### Tuning the uniaxial stress of SnO2 (I4/m) by strain along [001] under uniaxial stress

The task in this entry is to find the strain along [001] under uniaxial stress at which the uniaxial stress of SnO2 (I4/m) comes to -3.91 GPa, with a tolerance of 0.40 GPa. I use PBE in VASP 6.6.1. I can only run calculations at the following settings: -1.6, -0.8, +0.8 and +1.6 %.

Beginning with -0.8 %, I get -1.85 GPa. I next try -1.6 %, because the current value is too high and more stretching needs more tensile stress. The run gives -3.78 GPa. This meets the target of -3.91 GPa within the tolerance, so no further run is needed.